For TiS (NiAs type), the biaxial strain in the (10-10) plane is sought at which the density comes to 4.719 g/cm³, with a tolerance of 0.008 g/cm³. The runs are HISS calculations performed in the unnamed code. The available runs are restricted to -2.4, -1.6, -0.8 and 0 %, and no intermediate settings can be computed.

At 0 %, the first calculation yields 4.646 g/cm³. The current value is too low. It is known that stretching a crystal usually lowers its density. The search therefore moves to -0.8 %, which yields 4.662 g/cm³. The value moved towards the target but not far enough. Continuing in the same direction, the run at -1.6 % gives 4.704 g/cm³. Since the last step moved towards the target without reaching it, the setting is advanced further, to -2.4 %, where the value is 4.742 g/cm³. The target, 4.719 g/cm³, lies between the results for -2.4 % and -1.6 %, which are neighbouring settings, but neither result is within the tolerance. The closest is -1.6 %, with 4.704 g/cm³. A linear interpolation between the two results reaches the target at about -1.92 %.